This section describes a search for the strain along [100] under uniaxial stress that brings the volume per atom of Si5Ge4SnC2 (Cm) to 19.13 Å³, within a tolerance of 0.01 Å³. All runs used GFN1-xTB in tblite. The setting can take only the values 0, +0.8, +1.6 and +2.4 %, and no other values were available for the calculations.

The first run, at +0.8 %, gives 19.01 Å³. Our value is too low. We know that stretching a crystal usually gives it more volume, so the next setting to try is +1.6 %, and it yields 19.07 Å³.

The linear estimate based on the last two runs is about +2.40 %. At +2.4 %, the nearest setting available, the result is 19.13 Å³. The result falls within the tolerance, which completes the search after three runs.